A search of crystals of three elements for a given formation energy

Which of the 8 crystals of three elements has a formation energy of -0.9884 eV/atom? A result within 0.0600 eV/atom is accepted, and the formation energy is obtained for each candidate separately from PBE calculations in VASP 6.6.1.

Earlier calculations give the mean nearest-neighbour distance of the candidates, which is tabulated below.

```
candidate,structure,mean nearest-neighbour distance (Å)
Sn2SeS,Pmm2,2.85
Mg2CrFe,P4/mmm,2.78
Ga2In3P5,Imm2,2.45
Au3BrCl2,Immm,2.64
Ge4Pb7C3,R3m,2.52
Ga3As2P,Imm2,2.42
MgZnO2,P-6m2,2.03
NiCu2Sn,F-43m,2.63
```

Earlier results for crystals of three elements show a tendency for a larger mean nearest-neighbour distance to go with a higher formation energy, and this tendency guides the search.

1. The first candidate is Mg2CrFe, and its formation energy is found to be 0.4279 eV/atom.
2. As the result is too high, Ga3As2P is taken next, its mean nearest-neighbour distance of 2.42 Å being smaller. The calculation gives -0.3671 eV/atom.
3. A value above the target calls for a crystal with a smaller mean nearest-neighbour distance. The choice falls on MgZnO2 (2.03 Å), which yields -2.0340 eV/atom.

On the basis of the results obtained and the rule used to guide the search, the required crystal is expected to have a mean nearest-neighbour distance between 2.03 Å and 2.42 Å. None of the candidates not yet calculated falls within this interval. The closest value found is that of Ga3As2P, -0.3671 eV/atom, and the search is therefore ended after three runs.